Finding a target longitudinal speed of sound among crystals that contain arsenic

This search looked among 13 crystals that contain arsenic for one with a longitudinal speed of sound of 5.1 km/s, within 0.1 km/s. Candidates were calculated one after another using PBEsol in the unnamed plane-wave code.

Before the search, the volume per atom of each candidate was already known from earlier calculations:

| candidate | volume per atom (Å³) |
|---|---|
| Al2InAs2P (I-4m2) | 23.59 |
| Al2InSb2As (Cm) | 28.52 |
| B4AsP3 (Cm) | 12.02 |
| Ba2Ag2BiAs (P-3m1) | 29.41 |
| ZnGa2SiAs4 (I-42m) | 21.97 |
| CaAlAsO (P6_3mc) | 18.29 |
| TaAsP (C2/m) | 16.51 |
| AlIn2SbAs2 (Cm) | 28.19 |
| Th2AsPTe2 (P-4m2) | 25.89 |
| In3As2P (Cmc2_1) | 27.22 |
| HfTiAsC (P3m1) | 14.39 |
| Ga5AsP4 (R3m) | 20.59 |
| NaAsSe2 (R-3m) | 22.62 |

In earlier results for crystals that contain arsenic, those with a larger volume per atom mostly had a lower longitudinal speed of sound, and this trend guided the search.

The search started from Ga5AsP4, which gave 5.8 km/s. Since the value was too high, NaAsSe2 was calculated next, as its volume per atom of 22.62 Å³ was larger. The result was 4.2 km/s. A linear estimate from the last two results placed the target near a volume per atom of 21.48 Å³. The closest remaining candidate was ZnGa2SiAs4, at 21.97 Å³, which gave 5.1 km/s. The target of 5.1 km/s was met by ZnGa2SiAs4, at 5.1 km/s, after three runs.